**Pressure as a control on the c-axis Drude plasma energy of MoP (WC type)**

We sought the pressure at which the c-axis Drude plasma energy of MoP (WC type) reached 6.078 eV to within 0.020 eV, using r2SCAN calculations in the unnamed plane-wave code. Only the settings 0, 4, 8 and 16 GPa were accessible to the calculations.

The first run, at 16 GPa, gave 6.485 eV. Because the first run, at an extreme setting, already gave a value that was too high, the search could only move in one direction. 8 GPa came next and gave 6.303 eV. A linear estimate from the last two runs put the target near -1.9 GPa, so we ran at 0 GPa, the closest setting available. It gave 6.085 eV. The value was within the tolerance, which ended the search.